This search targets an in-plane stress of 3.377 GPa (within 0.600 GPa) for Ba2SrTi3O9 (Cmmm), varying the biaxial strain in the (001) plane. All runs use MACE-MPA-0 in MACE. Runs can be performed at -2, -1, +1 and +2 %, but not at any intermediate setting.

A first run at +2 % gives 5.729 GPa. The value we have is too high, and more stretching needs more tensile stress. This places the next run at −1 %, which returns −3.387 GPa. A straight line through the last two runs reaches the target at about +1.2 %. The nearest available setting, +1 %, gives 3.030 GPa. This matches the target of 3.377 GPa within the tolerance, so the search ends.